### Finding the pressure that gives AlB7N8 (P-6m2) a chosen minimum direct gap

We want the minimum direct gap of AlB7N8 (P-6m2) to come to 2.47 eV, within 0.03 eV, and ask which pressure achieves this. The answer comes from optB88-vdW calculations in SIESTA. The crystal structures used here had been relaxed beforehand with PBE+D3(BJ). The choice is restricted to 0, 1.5, 3 and 6 GPa, since these are the only settings at which a run can be made.

The search opens with a run at 3 GPa, which gives 2.33 eV.

Too low, then. One point says nothing about direction, so we add a run at 1.5 GPa and obtain 2.49 eV.

This meets the tolerance, and no further runs are needed.